Calculations with PBE in VASP determine the share of Si replaced by Zn at which TiTaW2Si4 (Pmm2) has a density of states near the Fermi level of 0.479 states/eV per atom, to within 0.002 states/eV per atom. Runs are available only at 0, 6.25, 12.5 and 25 %.

Starting at 25 %, the calculation gives 0.595 states/eV per atom. Run one sat at the edge of the available settings and came out too high. With one side left to search, 6.25 % is next. Result: 0.485 states/eV per atom. Right direction, too short a step. The next run, at 0 %, gives 0.476 states/eV per atom. Result: no suitable setting. The target, 0.479 states/eV per atom, is bracketed by 0 % and 6.25 %, which are adjacent among the available settings. Neither is within tolerance. The nearest value, 0.476 states/eV per atom, comes from 0 %. Interpolating linearly gives about 2.1 %.